For ZrCo2Si2 (I4/mmm), we search for the pressure that brings the heat capacity at 300 K to 21.2 J/(K·mol of atoms), within 0.1 J/(K·mol of atoms). Each run uses PET-OMAD-S in UPET. The available runs use 0, 5, 10, 15 and 20 GPa, and nothing lies in between.

Starting at 10 GPa, we find 20.9 J/(K·mol of atoms). The result lies below the target, and one run leaves the direction open. We therefore calculate at 15 GPa and find 20.6 J/(K·mol of atoms). From a straight line through the last two points, the target lies at about 5.0 GPa. The nearest setting, 5 GPa, gives 21.2 J/(K·mol of atoms). The search ends here, since the result matches 21.2 J/(K·mol of atoms) within the tolerance.